The question was at which biaxial strain in the (0001) plane the mean nearest-neighbour distance of WS2 (P6_3/mmc) comes to 2.3955 Å, within 0.0009 Å. I answered it by calculations with PBE+D3(BJ) in GPAW. The calculations can only be carried out at -3, -2, -1 and 0 %, so the answer is limited to these settings.

I began at 0 %, which gave 2.4076 Å.

It is known that stretching a crystal usually moves its atoms apart. As the value was too high, the next run used -2 %, and the result was 2.3957 Å. As this is within the tolerance, no further runs were needed. The search took two runs in total.